# The biaxial strain in the (0001) plane at which YNb3Mn3Ge6 (P6mm) reaches a desired volume per atom

We look for the biaxial strain in the (0001) plane that brings the volume per atom of YNb3Mn3Ge6 (P6mm) to 16.098 Å³, within 0.040 Å³, using PBEsol calculations in the unnamed plane-wave code. We can compute the crystal only at -1.6, -0.8, 0, +0.8 and +1.6 %.

We start at -0.8 % and obtain 15.901 Å³.

So far the result is too low, and physics points the way: stretching a crystal usually gives it more volume. The search therefore tries +0.8 % and obtains 16.276 Å³.

Drawing a straight line through the two latest points puts the target near +0.04 %. At 0 %, the nearest setting we can use, the value is 16.087 Å³.

That meets the target of 16.098 Å³ within the tolerance, so no further runs are needed.